The task is to find the share of Na replaced by Li at which NaNbN2 (R-3m) has a band gap of 1.006 eV. A deviation of 0.004 eV is allowed. Each run is a calculation with PBEsol, done in VASP 6.6.1. The allowed settings are 0, 25, 50, 75 and 100 %. We cannot run a calculation at any other setting.

The first setting is 100 %. The value there is 0.880 eV.

The first run used a setting at one end of the range, and its value is too low. Only settings on one side remain. The next run uses 75 %. It gives 0.945 eV.

A straight line through the last two runs reaches the target at about 52 %. The nearest setting available is 50 %. It gives 0.973 eV.

By a linear estimate, the target is reached at about 21 %. We take 25 %, the nearest setting. The run gives 0.994 eV.

The last two runs define a straight line. On it, the target lies at roughly 11 %. The closest setting we can use is 0 %, which gives 1.004 eV.

The result lies within the tolerance. We are done after five runs.

The table below lists all runs described above, in the order in which they were made.

| share replaced (%) | band gap (eV) |
|---|---|
| 100 | 0.880 |
| 75 | 0.945 |
| 50 | 0.973 |
| 25 | 0.994 |
| 0 | 1.004 |